Which of 12 crystals that contain hafnium has a density of states near the Fermi level of 0.34 states/eV per atom, within 0.02 states/eV per atom, was determined by calculating the density of states near the Fermi level of the candidates one by one with PBEsol in ABINIT.

For each candidate, the volume per atom obtained in earlier calculations is summarized in the table below.

```
candidate,structure,volume per atom (Å³)
Zr2HfC3,I4/mmm,12.6
HfTiRuN3,P3m1,10.1
HfTi3N4,Pmmm,9.9
Hf2TaC3,P-3m1,11.8
HfNbN2,P-6m2,10.9
HfAg,P4/nmm,18.8
HfMo2,cubic Laves,17.6
Hf2N,CdI2 type,15.2
HfWC,P3m1,13.8
HfTaC,P3m1,14.6
HfTaNb2C4,P4/mmm,11.3
ScHf5,P-62m,21.8
```

For crystals that contain hafnium, earlier results indicate that the density of states near the Fermi level is mostly higher when the volume per atom is larger. This relation was applied in selecting the candidates. Initially, HfTaNb2C4 was calculated, and its density of states near the Fermi level was found to be 0.31 states/eV per atom. Since the value fell short of the target, Zr2HfC3, with a larger volume per atom of 12.6 Å³, was calculated next, yielding 0.14 states/eV per atom. The result for Zr2HfC3 moved away from the target, contrary to the rule of thumb, which indicates that the volume per atom is not the only factor. The search was nevertheless continued. As the value was too low, Hf2N was taken next because of its larger volume per atom of 15.2 Å³. A value of 0.81 states/eV per atom was obtained. According to a linear estimate, the target corresponded to a volume per atom of about 13.4 Å³. The next candidate was HfWC (13.8 Å³), which gave 0.35 states/eV per atom. This crystal matches the target of 0.34 states/eV per atom within the tolerance and was accordingly taken as the result of the search.